This search finds the pressure that gives Re3O4 (R-3m) a volume per atom of 10.121 Å³, within 0.020 Å³. Each run is a MACE-MPA-0 calculation in MACE. No setting other than 0, 3, 6 and 9 GPa can be run.

Starting at 0 GPa, the value is 10.440 Å³. So far the result is too high. Because pressure lowers the volume per atom, the search moves to 3 GPa. The result there is 10.322 Å³. A straight line through the last two runs reaches the target at about 8.1 GPa. The nearest available setting, 9 GPa, gives 10.112 Å³. The value falls within the tolerance, and no further runs are needed.